The question here is which of 16 crystals of space group C2/m has a volume per atom of 31.445 Å³, within 0.700 Å³, where the volume per atom is calculated with PBE in the unnamed plane-wave code one candidate at a time. For guidance, the table below gives the known mean atomic mass of each candidate.

```
candidate	mean atomic mass (u)
In	114.82
WSe2	113.93
AuBi	202.97
VAl4N5	22.89
YZnC2N2	34.39
GeSn2N2	67.61
TaH4	37.00
Nb2O5	37.97
ScAl4	30.58
CoGe	65.78
BeSn2S3	57.10
Hg	200.59
Li2AlO	14.22
Ba2Tl3C	149.97
Mg2Si3	26.57
Bi2Se3	130.97
```

Among crystals of space group C2/m, a higher mean atomic mass has mostly gone together with a larger volume per atom in earlier results. We use this to choose the next candidate.

A first calculation for ScAl4 gives a volume per atom of 17.706 Å³.

Below target. The next choice is Ba2Tl3C, with a higher mean atomic mass of 149.97 u. Its result is 33.041 Å³.

The linear estimate from the last two results is a mean atomic mass of about 137.54 u, so we take Bi2Se3, whose mean atomic mass of 130.97 u is nearest among those left. It gives 31.291 Å³.

This is the crystal we were looking for, so the search ends here, after three runs.